We search for the share of Se replaced by As at which the lattice parameter c of Zn3Hg2PbSe6 (Cm) equals 11.4008 Å within 0.0100 Å, using PBE in the unnamed plane-wave code. Runs can only be done at 0, 5.56, 8.33 and 16.67 %. Nothing in between is available.

Starting at 5.56 %, the calculation returns 11.3525 Å.

This is too low, and a single run does not show which way to go. A second run at 8.33 % gives 11.3986 Å. That is close enough to the target of 11.4008 Å, so the search stops here after two runs.